The aim is to find the biaxial strain in the (001) plane at which LaTiNO2 (I2_12_12_1) has a mean nearest-neighbour distance of 2.0909 Å (tolerance 0.0020 Å). Calculations were run with PET-MAD-S 1.6 in UPET. The available settings are limited to 0, +1, +2 and +3 %.

A first calculation at 0 % returns 2.0790 Å. The value so far is too low. Since stretching a crystal usually moves its atoms apart, the next run used +2 %, which gave 2.1051 Å. On a straight-line estimate the target falls at about +0.9 %, so the next run is at the nearest setting, +1 %. It gives 2.0917 Å. The result falls within the tolerance, which completes the search.